Of 12 crystals of four elements, one is sought whose band gap is 2.60 eV, within 0.10 eV. Runs use PBE0 in VASP 6.6.1, one candidate after another. Before these calculations, each structure was relaxed using PBE.

The table lists the mean atomic mass of each candidate, which is already known.

```
candidate     structure  mean atomic mass (u)
Cs2Cd2Br3Cl3      P-6m2                 83.67
CsBa2PCl2         P-6m2                 84.91
Cs2SnPbBr6       P4/mmm                107.12
NaGaSeS            P3m1                 50.94
Al2Ga2AsP3           Cm                 45.16
Zn2Hg2SeS3         P3m1                 88.39
Al3Ga2Sb4As        Imm2                 78.24
ZnCd2Se2S         I-4m2                 80.03
ZrTiGe2O6          Pmm2                 38.03
SrPbPI             Pmm2                113.17
GaIn2BiO6            R3                 60.43
K6BiSbS8             Cm                 51.36
```

In earlier results for crystals of four elements, the band gap was mostly smaller where the mean atomic mass was higher. This rule, limited to crystals of four elements, informs the selection. The first candidate is Al2Ga2AsP3, with a band gap of 2.81 eV. Above the target, so the search moves to a higher mean atomic mass. NaGaSeS, with 50.94 u, gives 2.56 eV. The crystal matches the target of 2.60 eV, so no further crystals need checking.